We have 15 sheets that contain selenium and want one with an interlayer binding energy of 0.40 J/m², give or take 0.01 J/m². The interlayer binding energy is calculated with PET-OMat-S+D3(BJ), using UPET, for one crystal at a time. For each candidate, the layer spacing is known from previous calculations. We list these values first.

```
candidate                              form  layer spacing (Å)
Sb2Se3     turned 180°, Se over a deeper Se             9.5634
HfSe2         parallel, Se over a deeper Se             6.0926
HfSeS                turned 180°, Se over S             6.5419
BiSbTeSe2           turned 180°, Se over Te             9.7775
GaSe          turned 180°, Se over a hollow             7.8915
In2SeS              turned 180°, Se over In             8.2233
BiAsTeSe2           turned 180°, Te over Se            10.4961
MoSe2         turned 180°, Se over a hollow             6.3461
BiSbSe3             turned 180°, Se over Se            10.4542
WSeS                 turned 180°, Se over S             6.7769
TiSe2               turned 180°, Se over Ti             6.1500
InSe             parallel, Se over a hollow             8.2985
Bi2Se3                 parallel, Se over Se            10.5254
InSbTeSe2              parallel, Te over In             9.6587
GeSeS                turned 180°, S over Se             6.5399
```

Earlier results for sheets that contain selenium suggest a trend: a larger layer spacing usually comes with a lower interlayer binding energy. The choice of candidates follows this trend.

1. We begin with GeSeS, which gives 0.21 J/m².
2. We fell short, so next comes HfSe2, whose layer spacing of 6.0926 Å is smaller. Its result is 0.40 J/m².

So this crystal fits the target within the tolerance, and we stop here.